### Adjusting the lattice parameter c of MgZnAsF (P3m1) by pressure

The question addressed here is which pressure gives MgZnAsF (P3m1) a lattice parameter c of 4.4455 Å, with a tolerance of 0.0030 Å. The answer is obtained from PBEsol calculations in VASP. Runs can be carried out at 0, 2, 4 and 6 GPa only.

Starting at 0 GPa, the value obtained is 4.5010 Å. The present value is too high. As pressure usually shortens the lattice parameters, the appropriate next setting is 2 GPa. The calculation at this setting gives 4.4810 Å.

The straight line through the two latest results crosses the target at about 5.5 GPa. Accordingly, the next run is made at 6 GPa, the closest available setting. It gives 4.4438 Å. The result at 6 GPa, 4.4438 Å, lies within the tolerance, and the search ends after three runs.